This section records a search among 14 crystals of three elements for one with a band gap of 0.97 eV, within 0.10 eV. Each candidate was calculated in turn with PBEsol in VASP 6.6.1.

The following table shows, for every candidate, the formation energy known from earlier calculations.

```
candidate         formation energy (eV/atom)
ScGaN2 (P4/nmm)                        -1.11
CsMnCl3 (R-3m)                         -1.51
Mg2TeSe (I-42d)                        -1.01
Ta2NbN3 (R32)                          -1.37
NbV3Se8 (C2/m)                         -0.65
MoSiGe (P3_212)                        -0.36
HfV3Se8 (P1)                           -0.66
Li3MgGa4 (P-4m2)                       -0.22
ScBO3 (R-3c)                           -3.11
Cd2PbTe3 (P3m1)                        -0.27
Ca4Se3O (Pm-3m)                        -2.04
SrTiO3 (P4mm)                          -3.28
Mg3WO6 (P2_1/c)                        -2.59
Ni5Cu3Sn4 (P3m1)                       -0.10
```

For crystals of three elements, earlier results indicate that a higher formation energy mostly goes with a smaller value of band gap, and I chose the candidates with this in mind. A first run for MoSiGe gives 0.00 eV. Too low, so I looked for a lower formation energy and took ScGaN2 (-1.11 eV/atom). The result is 0.31 eV. A straight line through the last two results puts the target at a formation energy of about -2.71 eV/atom. Of the remaining candidates, Mg3WO6 comes nearest, at -2.59 eV/atom. It gives 3.16 eV. The linear estimate from the last two results is a formation energy of about -1.45 eV/atom. Among the remaining crystals, CsMnCl3 with -1.51 eV/atom is nearest, and its result is 1.03 eV. This is the crystal sought, with a value that matches 0.97 eV within the tolerance.